Among 8 crystals of space group P6_422, which one has a mean nearest-neighbour distance of 1.808 Å, within 0.040 Å? We calculate the mean nearest-neighbour distance one candidate at a time with SevenNet-0 in SevenNet 0.13.0.

The table below gives the mean atomic mass, which we already have for each candidate.

| candidate | mean atomic mass (u) |
|---|---|
| TaSi2 | 79.0 |
| WSn2 | 140.4 |
| WSi2 | 80.0 |
| NbSi2 | 49.7 |
| VSi2 | 35.7 |
| ZnTe | 96.5 |
| AlPO4 | 20.3 |
| CrSi2 | 36.1 |

We lean on earlier results for crystals of space group P6_422 here, which show that those with a higher mean atomic mass mostly also have a larger mean nearest-neighbour distance. We start with WSn2, and its mean nearest-neighbour distance comes out as 2.841 Å. We're above the target, so we pick NbSi2, whose mean atomic mass of 49.7 u is lower. That gives 2.590 Å. The value lies above the target. A crystal with a lower mean atomic mass should help, so AlPO4 (20.3 u) is next, giving 1.570 Å. Following a straight line through the last two results lands at a mean atomic mass near 27.2 u. VSi2, at 35.7 u, is the nearest remaining match, and it gives 2.497 Å. We were aiming for 1.808 Å, and combining everything computed so far with the rule we searched by, the wanted crystal should have a mean atomic mass between 20.3 u and 35.7 u. The trouble is that no untried candidate lies in that range. Across four runs, the closest value was 1.570 Å, for AlPO4.